### A search among films that contain antimony for a given ionisation energy

To find a crystal among 12 films that contain antimony whose ionisation energy equals 8.3 eV within 0.2 eV, we calculated the ionisation energy candidate by candidate using HSE06@PBE in GPAW 26.7.0. All calculations were performed on structures that had previously been relaxed with PBEsol.

The candidates and their band gap, taken from earlier calculations, are summarised in the following table.

```
candidate	crystal structure	film	band gap (eV)
CaCd2Sb2(0001)	–	8 Å, Cd at the surface	1.44
ZnSnSbP(110)	–	9 Å, P at the surface	0.75
In5Bi2Sb3(110)	–	12 Å, Bi at the surface	0.96
B2SbAs(11-20)	R3m	8.9 Å	0.95
Ga3SbAs2(100)	C2	12.4 Å	1.26
In2SbP(110)	–	8 Å, Sb at the surface	0.98
BiSbSe3(010)	Cc	11.2 Å	1.49
Al6SbAs3P2(010)	Cm	18.1 Å	1.30
KSbF6(001)	Fm-3m	13.6 Å	7.74
Al6SbAs5(10-10)	P31m	12.2 Å	1.98
SrSb2O6(10-11)	P-31m	14.0 Å	3.95
Ba2AgSb(110)	Heusler	11.6 Å	0.45
```

The choice of candidates was guided by earlier results for films that contain antimony, in which a larger band gap mostly goes together with a higher ionisation energy.

1. We began with ZnSnSbP(110), for which the calculation yields 5.1 eV.
2. As the value lies below the target, the search continued with SrSb2O6(10-11), which has a larger band gap of 3.95 eV and gives 8.2 eV.

This candidate is accordingly the crystal in question, which brought the search to an end.